## Dependence of the band gap of LiI (rock salt) on the pressure

This section determines the pressure that brings the band gap of LiI (rock salt) to 4.359 eV, to within 0.005 eV, using PBE as implemented in CP2K. Calculations are available only at the settings 0, 1, 2 and 3 GPa.

A first calculation at 0 GPa gives a value of 4.181 eV.

The result of the first run, made at an end of the range, is too low. Only settings on one side are left, and 2 GPa comes next, giving 4.373 eV.

The runs at 0 GPa and 2 GPa enclose the target, so 1 GPa, which lies between them, is tried next and gives 4.360 eV.

Since this value is within the tolerance of the target value, no further runs are needed.